**Poisson's ratio of GaAs (zinc blende) as a function of share of Ga replaced by Al: locating a target value**

The aim is to find the share of Ga replaced by Al at which the Poisson's ratio of GaAs (zinc blende) reaches 0.254, to within 0.001. This is answered with PBEsol calculations in GPAW. Only the settings 0, 25, 50, 75 and 100 % are available for these runs.

At 50 %, the starting point, the result is 0.263. This is above the target, and a single run does not show which way to move, so a second run is made at 100 %. It gives 0.270. Since the value moved further from the target, the next run goes the other way, to 25 %. The result is 0.258. The step helped but fell short, and so 0 %, beyond it, is tried next. It gives 0.254. This is within tolerance of the target, so the search ends here.